### Screening crystals of four elements for a specified maximum zone-centre phonon frequency without LO shift

The task is to find, among 13 crystals of four elements, a crystal with a maximum zone-centre phonon frequency without LO shift of 713.21 cm⁻¹ within 20.00 cm⁻¹. We use PET-MAD-S 1.6 in UPET 0.3.1 and treat the candidates one by one. We know the mean atomic mass of all candidates in advance, as the table below shows.

| candidate | mean atomic mass (u) |
|---|---|
| Ca2Sc2As2C (P-6m2) | 47.4 |
| TiAlCN (R3m) | 25.2 |
| Si3Ge4Pb2C (R3m) | 80.1 |
| TiAlIrRu (P4mm) | 92.0 |
| MgZn2WO6 (I4/m) | 43.5 |
| LaYGa4Pt4 (P4mm) | 128.7 |
| ZrNbSi2N4 (Cmmm) | 37.0 |
| Be2Cd3Se4S (I-4m2) | 70.3 |
| YInB2N4 (Pmmm) | 35.2 |
| Rb2Mg2SbP (P4mm) | 62.0 |
| Ta2WCN2 (Pm) | 97.6 |
| HfTi2MoN4 (I-4m2) | 53.3 |
| Lu4Cu4Se7S (Imm2) | 96.2 |

The choice of the next candidate follows a trend seen in earlier results for crystals of four elements: a higher mean atomic mass mostly comes with a lower maximum zone-centre phonon frequency without LO shift. The first candidate is LaYGa4Pt4, and its maximum zone-centre phonon frequency without LO shift comes out as 240.00 cm⁻¹. This result is too low, so we turn to a crystal with a lower mean atomic mass: Be2Cd3Se4S, whose mean atomic mass is 70.3 u. It gives 515.21 cm⁻¹. From a linear estimate through the last two points, the target requires a mean atomic mass near 28.3 u. The nearest remaining candidate is TiAlCN, at 25.2 u, which gives 806.43 cm⁻¹. A linear estimate from the last two results places the target near a mean atomic mass of 39.6 u. We take ZrNbSi2N4, the closest of those left at 37.0 u, and obtain 629.12 cm⁻¹. Drawing a straight line through the two latest results, we expect the target at a mean atomic mass of roughly 31.4 u. YInB2N4, with 35.2 u, lies nearest among the rest. It yields 745.89 cm⁻¹. After five runs, the search ends without a match. The results so far, together with the rule that guides the search, place the wanted crystal at a mean atomic mass between 35.2 u and 37.0 u, but none of the untried candidates falls in that range. The closest result belongs to YInB2N4, at 745.89 cm⁻¹.